Among 10 crystals that contain gallium, we are looking for a band gap of 1.061 eV, within 0.100 eV, calculating one candidate after another with HSE06 in VASP 6.6.1. For the geometry, we relied on structures relaxed earlier with r2SCAN.

The table gives the known mean atomic mass of each candidate.

| candidate | structure | mean atomic mass (u) |
|---|---|---|
| Al2Ga2SbAs3 | Pm | 67.49 |
| Ga2In6Te7S | Amm2 | 109.60 |
| LiGaS2 | I-42d | 35.20 |
| AlGa6Sb4N3 | R3m | 69.60 |
| LaSc6GaN8 | C2/m | 36.90 |
| Al3GaSb4 | Pm | 79.71 |
| Ga5InN6 | R3 | 45.62 |
| AgGaS2 | I4/mcm | 60.43 |
| AlGaIn2As3P | Cm | 72.76 |
| Ga2SbAs2P | Imm2 | 73.67 |

For crystals that contain gallium, past results suggest that a smaller band gap usually comes with a higher mean atomic mass. We pick candidates with that in mind. Our first calculation, for AlGa6Sb4N3, gives 0.000 eV. Too low. Going to a lower mean atomic mass, we tried Ga5InN6 (45.62 u) and got 2.591 eV. A linear estimate from the last two results points to a mean atomic mass near 59.78 u. The nearest remaining candidate is AgGaS2 (60.43 u), which gives 1.008 eV. This is the one we were looking for, found after three runs.